We now ask which of 12 crystals that contain phosphorus has a density of states near the Fermi level of 0.58 states/eV per atom, within 0.04 states/eV per atom, calculating the density of states near the Fermi level for one candidate at a time with r2SCAN+rVV10 in VASP 6.6.1. The crystal structures used here had been relaxed beforehand with rev-vdW-DF2. As a guide, the following table gives the known mean atomic mass of each candidate.

<table>
<tr><th>candidate</th><th>structure</th><th>mean atomic mass (u)</th></tr>
<tr><td>AlTlPN</td><td>P3m1</td><td>69.1</td></tr>
<tr><td>TiPS3</td><td>C2/m</td><td>35.0</td></tr>
<tr><td>WPI</td><td>P-6m2</td><td>113.9</td></tr>
<tr><td>HgSnPN</td><td>P-6m2</td><td>91.1</td></tr>
<tr><td>WPH</td><td>P-6m2</td><td>71.9</td></tr>
<tr><td>Fe2PCl</td><td>P4mm</td><td>44.5</td></tr>
<tr><td>Ga4P</td><td>P-43m</td><td>62.0</td></tr>
<tr><td>CrPI</td><td>P-6m2</td><td>70.0</td></tr>
<tr><td>VWP2I2</td><td>P-6m2</td><td>91.8</td></tr>
<tr><td>WMoP2Br2</td><td>P-6m2</td><td>83.6</td></tr>
<tr><td>AlBP2</td><td>Cmm2</td><td>24.9</td></tr>
<tr><td>InB3P2N2</td><td>P-6m2</td><td>29.7</td></tr>
</table>

Our choice is guided by earlier results for crystals that contain phosphorus, in which a higher mean atomic mass mostly went along with a higher density of states near the Fermi level.

Beginning with Ga4P, we find a density of states near the Fermi level of 0.34 states/eV per atom. Since the value is too low, the search turns to a higher mean atomic mass, choosing WMoP2Br2 (83.6 u). It gives 1.01 states/eV per atom. By a linear estimate from the last two results, the target should lie at a mean atomic mass of about 69.7 u. The candidate left that comes nearest is CrPI, with 70.0 u, and its result is 0.61 states/eV per atom. The result lies close enough to the target of 0.58 states/eV per atom, and this crystal is therefore the one sought.